From a set of 9 crystals of space group P6/mmm that contain germanium, a crystal with a maximum zone-centre phonon frequency without LO shift of 338.5 cm⁻¹, within 3.0 cm⁻¹, is to be found by successive MACE-MPA-0 calculations with MACE. Below, the candidates are given with the volume per atom known from earlier calculations.

```
candidate,volume per atom (Å³)
ScRe6Ge6,15.991
NbIr6Ge6,15.796
GaRh3Ge2,16.836
NbCo6Ge6,13.132
LaIr3Ge2,17.928
GaIr3Ge2,17.115
NbRh6Ge6,15.605
TaCo6Ge6,13.002
GaRu3Ge2,16.864
```

Among crystals of space group P6/mmm that contain germanium, a lower maximum zone-centre phonon frequency without LO shift has mostly been found together with a larger volume per atom in earlier work. The selection is guided accordingly.

A value of 280.1 cm⁻¹ is obtained for NbIr6Ge6, the first candidate. The value falls short of the target, so a candidate with a smaller volume per atom is chosen. For NbCo6Ge6 (13.132 Å³), 322.0 cm⁻¹ is obtained. A smaller volume per atom is sought next because the value is too low, and TaCo6Ge6, with a volume per atom of 13.002 Å³, gives 339.4 cm⁻¹. This crystal is therefore the one sought, and the search was ended after three runs.